## The volume per atom of Ti2O (CdI2 type) as a function of pressure, with a search for a target value

I look for the pressure at which the volume per atom of Ti2O (CdI2 type) comes to 12.000 Å³, within 0.020 Å³, using PBE in CP2K. I could only run the calculations at 0, 2, 4 and 6 GPa.

My first run is at 0 GPa and yields 12.330 Å³. The last result was too high. Since pressure lowers the volume per atom, the target lies toward 4 GPa, and that run gave 12.073 Å³.

A linear estimate gives about 5.1 GPa. The nearest setting to that is 6 GPa, where the result is 11.955 Å³. Between 4 GPa and 6 GPa there is no further setting to try, and the target of 12.000 Å³ lies between their results. Neither result is within the tolerance, so I report the closer one, 6 GPa, with 11.955 Å³. Linear interpolation suggests the target would be reached at about 5.2 GPa.